The target was a mean nearest-neighbour distance of 1.788 Å for Zr2SiGeO8 (I-4), within 0.001 Å, reached by varying the biaxial strain in the (100) plane. The calculations used PET-OMat-S+D3(BJ) in UPET. Runs were possible only at -2, -1, 0, +1 and +2 %.

At 0 %, the first run gave 1.795 Å. It is known that stretching a crystal usually moves its atoms apart. Because the current value was too high, -1 % was chosen next. It gave 1.791 Å. A straight line through the two latest runs gave about -1.7 % for the target, so the next run was at -2 %, the closest available. It gave 1.788 Å. That met the target of 1.788 Å within the tolerance, which closed the search.

All runs described above are listed below in the order in which they were made.

| strain (%) | mean nearest-neighbour distance (Å) |
|---|---|
| 0 | 1.795 |
| -1 | 1.791 |
| -2 | 1.788 |